ZnAg2SnS4 (I-42m): finding the pressure that gives the wanted lattice parameter a

We calculate the lattice parameter a of ZnAg2SnS4 (I-42m) with PBEsol in VASP 6.6.1 at several values of the pressure, and stop when it reaches 5.48 Å within 0.01 Å. We restrict the search to 0, 1.5, 3, 4.5 and 6 GPa, since the setup allows runs at these settings only.

The first run, at 4.5 GPa, gives 5.34 Å.

The last run leaves the value too low. It is known that pressure usually shortens the lattice parameters. Accordingly, the next run takes 1.5 GPa, giving 5.43 Å.

The last two runs define a straight line that meets the target at roughly −0.2 GPa. We take 0 GPa, the nearest available setting, and obtain 5.47 Å.

This lies within the tolerance, and the search closes after three runs.

The following table collects every run from the steps above in the order we carried them out.

```
pressure (GPa)  a (Å)
4.5              5.34
1.5              5.43
0                5.47
```